The task is to locate the biaxial strain in the (110) plane at which BaCaTi2O6 (Fm-3m) reaches a maximum zone-centre phonon frequency without LO shift of 810.0 cm⁻¹, with a tolerance of 3.0 cm⁻¹. Calculations were done with rigid-ion Morse in LAMMPS. Only the following settings can be checked: 0, +1, +2 and +3 %.

At 0 %, the starting point, the result is 847.4 cm⁻¹. Too high at the extreme setting means every candidate left lies on one side of it. The next run uses +2 % and returns 811.9 cm⁻¹. That is within tolerance of the target, so the search stops here.